**Finding the pressure that gives FePdAs2Se2 (P2_1) a wanted band gap**

The task: find the pressure at which FePdAs2Se2 (P2_1) has a band gap of 0.361 eV, to within 0.004 eV. Each run is an RPBE calculation in Quantum ESPRESSO 7.5. All structures had first been relaxed with a separate method, PBEsol. The choice is limited to 0, 2.5, 5, 7.5 and 10 GPa, the only settings at which runs can be made.

The first run, at 0 GPa, gives 0.294 eV. The first result, taken at an end of the range, was too low. That leaves settings on one side only, so we go on with 2.5 GPa, which yields 0.325 eV. A straight line through the last two runs reaches the target at about 5.4 GPa. The nearest available setting is 5 GPa, which gives 0.344 eV. Draw a straight line through the last two results: it hits the target near 7.2 GPa. The nearest setting we can use is 7.5 GPa, and it gives 0.360 eV. This meets the target within the tolerance, and the search ends.

For reference, the table gives every run in the order in which it was done.

| pressure (GPa) | band gap (eV) |
|---|---|
| 0 | 0.294 |
| 2.5 | 0.325 |
| 5 | 0.344 |
| 7.5 | 0.360 |